Finding the biaxial strain in the (110) plane at which AlRu (CsCl type) reaches a target volume per atom

At which biaxial strain in the (110) plane does the volume per atom of AlRu (CsCl type) reach 13.396 Å³, within 0.030 Å³? Runs with r2SCAN in the unnamed code answer this. Runs are restricted to -1.6, -0.8, 0, +0.8 and +1.6 %, and the search is confined to these settings.

The search begins at 0 %, with a result of 13.261 Å³.

It is known that stretching a crystal usually gives it more volume. Because the current value is too low, the next run used +0.8 % and obtained 13.400 Å³. Since the result is within the tolerance, the search ends.